Calculations with PBEsol in the unnamed code are used to find the biaxial strain in the (110) plane at which the mean nearest-neighbour distance of Al3GaIn2P6 (P-4m2) equals 2.385 Å to within 0.001 Å. No settings other than -3, -2, -1 and 0 % can be run.

The initial calculation is made at 0 % and returns 2.400 Å. The result so far is too high, and stretching a crystal usually moves its atoms apart. On that basis the search continues with -2 %, which returns 2.385 Å. The search ends here, since the result is close enough to the target. Total: two runs.